### Tuning the volume per atom of BiO2 (C2/c) by varying the strain along [100] under uniaxial stress

To find the strain along [100] under uniaxial stress at which BiO2 (C2/c) has a volume per atom of 14.23 Å³ (within 0.01 Å³), I ran vdW-DF3-opt2 calculations in Quantum ESPRESSO 7.5. We can run the calculations at -2.4, -1.6, -0.8 and 0 % and at no other setting.

I started at -0.8 %, which gives 14.29 Å³.
So far the value is too high. The next setting follows from the fact that stretching a crystal usually gives it more volume, which points to -1.6 %. Its result is 14.23 Å³.
With this result inside the tolerance, the search is complete after two runs.